## Searching crystals that contain titanium for a target net spin moment per atom

The question is which of 9 crystals that contain titanium reaches a net spin moment per atom of 0.28 μB, within 0.01 μB. I compute the candidates one by one with TPSS in VASP 6.6.1. Earlier calculations provide the volume per atom for each candidate, as follows.

| candidate | structure | volume per atom (Å³) |
|---|---|---|
| TiNbVN3 | Imm2 | 9.89 |
| TiCu3 | Cu3Au type | 13.11 |
| HfTiTaNbO8 | Cmm2 | 11.93 |
| TiNbCrN3 | Imm2 | 9.88 |
| SrTi3O6 | R32 | 11.44 |
| TiAu | CsCl type | 17.19 |
| TiTaCN | P-6m2 | 10.80 |
| TiAg3 | Cu3Au type | 17.44 |
| TiCoNiIr | Pmmm | 12.46 |

For crystals that contain titanium, a larger volume per atom has mostly gone with a larger net spin moment per atom in earlier results, and this guided my choice.

For TiAu, the first candidate, I get 0.50 μB. Too high, so next comes TiCoNiIr with a smaller volume per atom of 12.46 Å³, giving 0.28 μB. With this result, the search is complete. This is the crystal I was after.